Target: volume per atom of 8.433 Å³, tolerance 0.400 Å³, among 15 crystals of three elements. Volume per atom is computed per candidate, using PBE in the unnamed code. Known mean atomic mass for each candidate:

```
candidate  structure  mean atomic mass (u)
NiCu5Sn2        Pmm2                    77
HfTi3O8         Immm                    38
ZrAgS2           R3m                    66
TiSi3O8         Immm                    22
WMo3N4         P-3m1                    66
MgSnO2        P4/nmm                    44
ZnPt3S6         Cmmm                    84
GaIn4Sb5       I-4m2                   114
Fe3Co2Ni       P-3m1                    57
MnCo2Sb      Heusler                    74
LiReO4         Fd-3m                    43
Zn4GaNi5        P4/m                    62
YGa3N4          Cmmm                    44
AlCoCu2         R-3m                    53
TaWO4        P-42_1m                    71
```

Earlier results on crystals of three elements show a trend: where mean atomic mass is higher, volume per atom is mostly larger. Candidates are chosen with this in mind.

The first crystal calculated is NiCu5Sn2, with a volume per atom of 14.268 Å³.

This is too high, so a crystal with a lower mean atomic mass comes next: Fe3Co2Ni, whose mean atomic mass is 57 u. It gives 11.540 Å³.

A straight line through the last two results puts the target at a mean atomic mass of about 34 u. Closest remaining: HfTi3O8 (38 u), giving 11.199 Å³.

Result too high. Next candidate TiSi3O8, mean atomic mass 22 u, lower than before. Result 8.712 Å³.

Match found after four runs: this is the crystal that was sought.